It is to be determined at which strain along [001] under uniaxial stress the phonon-limited hole mobility at 300 K across the stress of C (diamond) reaches 14914.1 cm²/(V s), within 600.0 cm²/(V s). This is answered by calculations with PBEsol in Quantum ESPRESSO. The mobility also draws on other calculations: HSE06 bands from VASP, and GGA electron–phonon couplings from Quantum ESPRESSO. Runs are possible at the following settings only: -3, -2, -1 and 0 %.

Starting at -2 %, the first result is 12083.2 cm²/(V s). The value obtained so far lies below the target. To determine the direction in which to proceed, a run at 0 % is added, and 2582.4 cm²/(V s) is obtained. A linear estimate places the target at about -2.6 %. Since -3 % is the nearest setting available, the next run is made there, with a result of 14708.6 cm²/(V s). With this result inside the tolerance, the search is complete after three runs.